The search is among 9 crystals of space group R3 that contain oxygen. The target is a minimum direct gap of 4.35 eV, within 0.08 eV. Calculations are made singly, with RPBE in SIESTA. Earlier calculations give the following values of formation energy for the candidates.

```
candidate  formation energy (eV/atom)
TaNbAg2O6                     -1.8723
LaYSc2O6                      -3.3279
Na2TaNbO6                     -2.5170
Li2TaNbO6                     -2.5679
LaSc3O6                       -3.3737
Sc3InO6                       -2.8958
TaNbCu2O6                     -1.8682
ScAl2InO6                     -2.5795
Sc3AlO6                       -3.2271
```

For crystals of space group R3 that contain oxygen, earlier results indicate that a higher formation energy mostly goes with a smaller minimum direct gap. The candidates are chosen with this in mind. The search begins with TaNbAg2O6. It gives 2.25 eV. The result is too low. A lower formation energy is therefore sought. Sc3InO6 is chosen (-2.8958 eV/atom), and it gives 3.67 eV. Too low a value is found. Next comes Sc3AlO6, whose formation energy is lower, at -3.2271 eV/atom. The result is 4.39 eV. The crystal sought has therefore been found.